# Choosing the pressure at which AlBP2 (P-4m2) attains a required mean nearest-neighbour distance

For AlBP2 (P-4m2), which pressure gives a mean nearest-neighbour distance of 2.0447 Å, within 0.0040 Å? We answer this with calculations in GPAW, using PBEsol. A run may be requested at 0, 5, 10, 15 and 20 GPa, but not at any other setting.

Starting at 0 GPa, we obtain 2.1117 Å. So far the result is too high. Given that pressure usually brings the atoms closer together, the setting on the side indicated is 10 GPa, and it yields 2.0576 Å. Moving in the same direction, since the last step did not go far enough, we try 15 GPa and obtain 2.0356 Å. The search ends without a setting that fits. Between 10 GPa and 15 GPa, which sit next to each other among the available settings, the results bracket 2.0447 Å but both miss the tolerance. The nearer one is 15 GPa, giving 2.0356 Å, and a straight-line estimate places the target at about 12.9 GPa.

The table below lists every run described above, in the order in which it was carried out.

| pressure (GPa) | mean nearest-neighbour distance (Å) |
|---|---|
| 0 | 2.1117 |
| 10 | 2.0576 |
| 15 | 2.0356 |